A search is made among 12 crystals of four elements for a formation energy of -0.3249 eV/atom, within 0.0800 eV/atom. One candidate at a time is calculated, with r2SCAN in GPAW 26.7.0. Earlier calculations give the following values of mean nearest-neighbour distance for the candidates.

```
candidate	structure	mean nearest-neighbour distance (Å)
ZrTaNb2N4	P3m1	2.207
MgZnSeS	P4/mmm	2.617
Ba2ScTaO6	Amm2	2.151
TiNbAlC	P-3m1	2.328
Ga2CuSbS2	I-4m2	2.390
In4SbAsP2	Pm	2.601
LaLuB4C4	P4/m	1.769
Mg2SnSe2S	I4mm	2.649
TaNbSiC	R3m	2.318
CuPdSnBi	P3m1	2.691
CoIrRuW	Pmmm	2.643
ZnAl2GeO6	P-6m2	1.848
```

The choice was guided by earlier results for crystals of four elements: where the mean nearest-neighbour distance is larger, the formation energy is mostly higher as well.

The search starts with LaLuB4C4, for which a formation energy of -0.5089 eV/atom is obtained. To bring the result up, ZnAl2GeO6 is calculated next, with a larger mean nearest-neighbour distance of 1.848 Å. It gives -2.1432 eV/atom. Contrary to the rule of thumb, the value for ZnAl2GeO6 lies further from the target. Evidently more than the mean nearest-neighbour distance matters. The search proceeds. To bring the result up, Ga2CuSbS2 is calculated next, with a larger mean nearest-neighbour distance of 2.390 Å. It gives -0.4475 eV/atom. The value lies below the target. A larger mean nearest-neighbour distance is therefore sought, and In4SbAsP2, at 2.601 Å, gives -0.3119 eV/atom. This crystal meets the target. The search was completed in four runs.